This section describes a search: at which pressure does the volume per atom of SnPbBi2 (R3m) come to 29.901 Å³, within 0.200 Å³? The calculations were done with LDA, using GPAW 26.7.0. Keep in mind that calculations can be run only at 0, 2, 4 and 6 GPa, so the answer has to be one of these settings.

At 0 GPa, the first calculation gives 31.059 Å³.

The result so far is too high, and pressure lowers the volume per atom. On that basis the search continues with 2 GPa, which returns 29.907 Å³.

That is close enough to the target of 29.901 Å³, and the search stops after two runs.